Locating a crystal of a given density of states near the Fermi level among crystals that contain manganese

Which of 13 crystals that contain manganese reaches a density of states near the Fermi level of 0.238 states/eV per atom within 0.040 states/eV per atom? We answer this by calculating each candidate in turn with r2SCAN in the unnamed code. The structures come from a prior relaxation with LDA.

The table lists the mean atomic mass of each candidate, which is already known.

| candidate | mean atomic mass (u) |
|---|---|
| Mn2CoPd (Pmmm) | 68.81 |
| Mn2SeO (I-4m2) | 51.21 |
| Mn2CoRu (Pmmm) | 67.47 |
| MnZnS2 (P4/mmm) | 46.11 |
| MnCoNi3Pt3 (P-4m2) | 109.40 |
| La2Mn3AuSi4 (P-4m2) | 75.19 |
| Mn6ZnGeC2 (P4/mmm) | 49.17 |
| MnRhP4 (P2/m) | 46.96 |
| Mn3Co4 (R-3m) | 57.22 |
| Mn2FeCo (Pmmm) | 56.16 |
| Mn2FeCoB4 (Pm) | 33.49 |
| Mn3Pd (Pmm2) | 67.81 |
| NbMnGe (P-62m) | 73.49 |

Earlier work on crystals that contain manganese shows the density of states near the Fermi level mostly rising together with the mean atomic mass, so candidates with a higher mean atomic mass are expected to have a higher density of states near the Fermi level. For Mn2FeCo, the first candidate, we obtain a density of states near the Fermi level of 0.492 states/eV per atom. Too high. The next candidate, MnZnS2, has a lower mean atomic mass (46.11 u) and yields 0.192 states/eV per atom. From a linear estimate, the target lies at a mean atomic mass of about 47.65 u. Among the candidates left, MnRhP4 is closest with 46.96 u, giving 0.259 states/eV per atom. It is the crystal the search is after, so no further candidate is checked.